# Target density among crystals that contain silver

The question here is which of 14 crystals that contain silver has a density of 11.38 g/cm³, to within 0.30 g/cm³. We calculate the density for one candidate at a time with MACE-MPA-0 in MACE.

Below, each candidate is listed with its known mean atomic mass.

```
candidate         structure  mean atomic mass (u)
Ag2Se          antifluorite                 98.24
Ga2Ag2SeS3               P1                 66.29
LuAgSi                P-62m                103.64
NiAg2PtMo4             Pmm2                106.66
InAg2Au             Heusler                131.88
LaAgPbTeO6            F-43m                 67.76
CaAg2O2                C2/c                 57.56
LiAgO2                 R-3m                 36.70
CuAg2AuPd2Sn2            Pm                115.81
NbAg3S4               P-43m                 68.09
InAgSeO                P3m1                 79.42
Rb3K3Ag2O2            P-4m2                 62.14
Co3Ag2Ru               P3m1                 82.27
MgCoAgSb             Pmn2_1                 78.22
```

Among crystals that contain silver, a higher mean atomic mass has mostly gone with a higher density in earlier results. We use this to choose the next candidate.

1. We start with CuAg2AuPd2Sn2, which gives 10.98 g/cm³.
2. Too low, then, so we look for a higher mean atomic mass and pick InAg2Au (131.88 u). The result is 11.54 g/cm³.

That matches the target of 11.38 g/cm³, and the search stops after two runs.